Find one of 13 crystals of 5 elements whose band gap is 5.9 eV, within 0.2 eV. You compute the candidates one after another using HSE06@PBE in GPAW. The crystal structures were relaxed with r2SCAN before these calculations. For each candidate you already know the mean atomic mass, as listed here.

| candidate | structure | mean atomic mass (u) |
|---|---|---|
| BaCSNCl | P2_1/m | 46 |
| HfAlGaMoO8 | Cm | 42 |
| Ba4Zr2HfPbO12 | I4/mmm | 65 |
| ZnCd3PbTe4Se | C222 | 120 |
| Mg3ZnCd4Te5Se3 | Pm | 91 |
| KNaLi6Pb2O8 | P1 | 36 |
| SrCaGaSbO6 | I-4 | 42 |
| NaCdCO3F | P-6m2 | 31 |
| Ca3Zn2CdSe3S3 | P31m | 58 |
| SnP2H5CI3 | Amm2 | 48 |
| CsK3P2O6F2 | Pmn2_1 | 32 |
| Na2AsPH8O10 | Pm | 15 |
| Cs2AgAuBr5Cl | Fmm2 | 101 |

For crystals of 5 elements, previous calculations show that mean atomic mass and band gap mostly move in opposite directions. A higher mean atomic mass thus points to a smaller band gap, and we choose accordingly.

First you compute ZnCd3PbTe4Se and get 0.7 eV.

Since the value falls short of the target, HfAlGaMoO8 comes next, with a lower mean atomic mass of 42 u. It gives 3.5 eV.

That is too low, so the next candidate has a lower mean atomic mass: NaCdCO3F, with 31 u. It gives 4.0 eV.

The value is too low. Next is Na2AsPH8O10, whose mean atomic mass of 15 u is lower, and the result is 6.4 eV.

None of the untried candidates has a mean atomic mass between 15 u and 31 u, the range that the results and the search rule point to. The search therefore ends without a match after four runs. The closest value comes from Na2AsPH8O10: 6.4 eV.